### Selection of crystals of space group Fm-3m that contain fluorine by mean nearest-neighbour distance

Among 14 crystals of space group Fm-3m that contain fluorine, one is sought whose mean nearest-neighbour distance equals 1.983 Å, to within 0.010 Å. Candidates are calculated one after another with PBEsol, using Quantum ESPRESSO 7.5. The following table lists the candidates together with their mean atomic mass, which is already known.

```
candidate	mean atomic mass (u)
Rb2MnAgF6	44.77
Cs2TeBrF6	58.73
Cs2NaInF6	51.76
Cs2SeBrF6	53.87
Mg2FeF6	24.27
Cs2HgBiF6	78.94
Cs2CoCuF6	50.23
Cs2CdPbF6	69.94
Na3GaF6	25.27
Zr3PbO4F6	47.06
Cs2NiF6	48.72
Cs2CoAgF6	54.66
Na2LiAlF6	19.39
Cs2SBrF6	49.18
```

In crystals of space group Fm-3m that contain fluorine, a higher mean atomic mass has usually been associated with a larger mean nearest-neighbour distance. This observation, limited to crystals of space group Fm-3m that contain fluorine, guides the order in which candidates are examined.

The first calculation concerns Cs2CdPbF6 and yields a mean nearest-neighbour distance of 2.456 Å. This result is too high, so a crystal with a lower mean atomic mass is taken next: Na2LiAlF6, whose mean atomic mass is 19.39 u. It gives 1.988 Å. The result matches the target of 1.983 Å, so this crystal is the one sought, found after two runs.